The task is to find which of 8 sheets that contain bromine comes to an ionisation energy of 6.59 eV, allowing 0.05 eV. The candidates are calculated with r2SCAN+rVV10 in VASP, one at a time.

The mean nearest-neighbour distance of each candidate is already known from earlier calculations and is listed in the table below.

\begin{tabular}{lrr}
\hline
candidate & form & mean nearest-neighbour distance (Å) \\
\hline
CrSBr & single layer & 2.43 \\
TiBr2 & single layer & 2.60 \\
CdBr2 & single layer & 2.79 \\
CrBr3 & single layer & 2.50 \\
Bi2BrClO2 & single layer & 2.58 \\
PbBr2 & 3 layers & 3.03 \\
CrCoS2Br2 & single layer & 2.34 \\
NiBr2 & 2 layers & 2.54 \\
\hline
\end{tabular}

Among sheets that contain bromine, a larger mean nearest-neighbour distance has mostly been found together with a higher ionisation energy in earlier results, so this helped decide which candidate to try next. Starting with CdBr2, the ionisation energy comes out as 7.59 eV. The value is too high. The next choice is therefore Bi2BrClO2, which has a smaller mean nearest-neighbour distance of 2.58 Å, and its result is 7.59 eV. The result lies above the target, so CrCoS2Br2 is tried next, as its mean nearest-neighbour distance is smaller (2.34 Å). It gives 6.39 eV. The last two results give a straight line. The target lies at a mean nearest-neighbour distance of about 2.38 Å. Of the candidates left, CrSBr is closest (2.43 Å). It gives 6.57 eV. This matches the target of 6.59 eV within the tolerance, so the search among the crystals ends here.